Which of 10 crystals of three elements attains a Fermi velocity of 2.432 ×10⁵ m/s, within a tolerance of 0.400 ×10⁵ m/s? Candidates are calculated in turn, at the vdW-DF-cx level in Quantum ESPRESSO. The volume per atom of every candidate is already known from previous calculations. The values are as follows.

```
candidate  structure  volume per atom (Å³)
InCd2Ag        F-43m                 20.88
RuWN2           P3m1                 11.22
Li2InAg        F-43m                 17.37
TaWN2           P3m1                 12.27
ZrTiN2        P4/mmm                 10.79
WMoN2           P3m1                 11.59
MgCdAg2      Heusler                 17.98
LiCdAg2      Heusler                 17.06
CdAg2Au      Heusler                 17.51
AlWN2           P3m1                 11.09
```

Which candidate to try is decided with reference to crystals of three elements, for which earlier work shows that a larger volume per atom is mostly accompanied by a higher Fermi velocity. The calculation for InCd2Ag, the first candidate, yields 12.788 ×10⁵ m/s. The next candidate, TaWN2, has a smaller volume per atom, namely 12.27 Å³, since the last result was too high. Its value is 2.671 ×10⁵ m/s. As the value lies within the tolerance of the target, this crystal is the one sought, found after two runs.